**Crystals of space group I4/mmm: screening by formation energy**

The aim is to find which of 16 crystals of space group I4/mmm has a formation energy of -0.5268 eV/atom, within 0.1000 eV/atom. The formation energy is calculated for one candidate at a time with PBEsol in Quantum ESPRESSO. Earlier calculations give the following values of mean nearest-neighbour distance for the candidates.

```
candidate,mean nearest-neighbour distance (Å)
Sr2RuS2O2,2.34
YSc2GaN4,2.17
Zr4As4C,2.50
Pb3SeS2,2.94
Ba3Y2O6,2.28
BaVSb2,2.97
Rb2HgO2,2.27
BaLa2Cu2O6,2.13
ZrCd2,3.04
Ba3Sc2O6,2.20
K2HgO2,2.23
Hf3Nb2O10,2.16
NaSn2,3.18
Ti3Al4,2.76
La2Cu2PbO6,2.12
CaMo2As2,2.70
```

Among crystals of space group I4/mmm, earlier calculations indicate that those with a larger mean nearest-neighbour distance generally also have a higher formation energy, and the selection was made on this basis.

1. The first calculation, for Ba3Sc2O6, yields a formation energy of -3.1287 eV/atom.
2. This result is too low, so a crystal with a larger mean nearest-neighbour distance is taken next: ZrCd2, with 3.04 Å. It gives -0.1603 eV/atom.
3. From the last two results, a linear estimate gives a mean nearest-neighbour distance of roughly 2.94 Å. The nearest remaining candidate, Pb3SeS2, has 2.94 Å and gives -0.5485 eV/atom.

Its value lies within the tolerance, and it is thus the crystal sought.